Out of 14 crystals that contain carbon, the goal is one with a minimum direct gap of 3.9 eV, within 0.1 eV. Candidates are calculated one after another with LDA in SIESTA.

Here are the mean nearest-neighbour distances of the candidates, taken from calculations done before:

| candidate | structure | mean nearest-neighbour distance (Å) |
|---|---|---|
| RbAlC2O6 | R-3 | 1.4982 |
| GeSiC2 | P3m1 | 1.9084 |
| CuTeCN | P6_3mc | 1.5679 |
| Si2CN4 | P2_1/m | 1.5733 |
| MgSiSeC | R3m | 2.0110 |
| CO2 | P6_3/mmc | 1.3648 |
| KC | I4_1/acd | 2.0997 |
| TiSi3C4 | P3m1 | 1.8967 |
| GeSnC2 | P-6m2 | 1.9751 |
| TiSiC2 | R3m | 1.9226 |
| K2PdC2 | P-3m1 | 2.0755 |
| Si6GeC5 | P31m | 1.9298 |
| CdCO3 | R-3c | 1.4883 |
| ZnCO3 | R-3c | 1.4456 |

What helps in picking candidates is that, for crystals that contain carbon, earlier results mostly pair a larger mean nearest-neighbour distance with a smaller minimum direct gap.

For TiSi3C4, the first one tried, the minimum direct gap is 1.1 eV. That is too low, so the next candidate should have a smaller mean nearest-neighbour distance: ZnCO3, with 1.4456 Å. It gives 4.8 eV. The linear estimate through the last two runs is a mean nearest-neighbour distance near 1.5553 Å. The best match left is CuTeCN, with 1.5679 Å, giving 1.5 eV. A linear estimate from the last two results suggests a mean nearest-neighbour distance of about 1.4790 Å. Among those left, CdCO3 is closest with 1.4883 Å. Its result is 3.9 eV. So this crystal is the one, found after four runs.